# Searching crystals that contain bismuth for a target formation energy

Calculations with SevenNet-0+D3(BJ) in SevenNet 0.13.0 are run on one candidate at a time to find which of 11 crystals that contain bismuth has a formation energy of -2.660 eV/atom, within 0.100 eV/atom.

Earlier calculations supply the volume per atom of the candidates, and the table below gathers these values.

| candidate | volume per atom (Å³) |
|---|---|
| Cu2BiSbO4 (P2_1/m) | 13.8 |
| Bi3SbTe6 (R3m) | 33.0 |
| ScAl2BiO6 (P4_2/mcm) | 10.2 |
| NaBiAsBr (R3m) | 27.9 |
| BaSrNbBiO6 (I-4) | 15.4 |
| Bi3As5O12 (P1) | 16.3 |
| Al4BiSb3 (P-4m2) | 29.9 |
| Bi4TeSe5 (Cm) | 29.3 |
| LiBiO3 (R-3c) | 12.3 |
| LaBiO3 (Pmm2) | 18.2 |
| RbKBi2F8 (P2/m) | 17.8 |

The choice of candidates followed a trend seen in earlier results for crystals that contain bismuth, where a larger volume per atom mostly comes with a higher formation energy. The search starts with BaSrNbBiO6, whose formation energy comes out at -2.531 eV/atom. That result is too high, so the next candidate is a crystal with a smaller volume per atom: Cu2BiSbO4, whose volume per atom is 13.8 Å³. It gives -0.799 eV/atom. Contrary to the rule of thumb, Cu2BiSbO4 took the value further from the target. The volume per atom evidently does not decide the outcome by itself, and the search goes on. Being above the target, this calls for a smaller volume per atom. The next candidate is therefore ScAl2BiO6, whose volume per atom of 10.2 Å³ leads to -2.678 eV/atom. That result matches the target of -2.660 eV/atom, so this crystal is the one that was sought.